The aim is to determine the biaxial strain in the (110) plane at which the band gap of KMgSb (P4/nmm) reaches 1.87 eV to within 0.01 eV. The question is addressed through calculations with HSE06@PBE in GPAW 26.7.0. Prior to these calculations, the crystal structures were relaxed with LDA. Runs were possible at -4.5, -3, -1.5 and 0 % only, and the discussion below is confined to these settings.

The search begins at 0 %, where the result is 1.95 eV. With the initial run placed at the end of the range and its result lying above the target, every remaining candidate setting lies on a single side. Of these, -3 % is taken next, and it gives 1.87 eV. The deviation from the target is within the tolerance. The search is accordingly complete after two runs.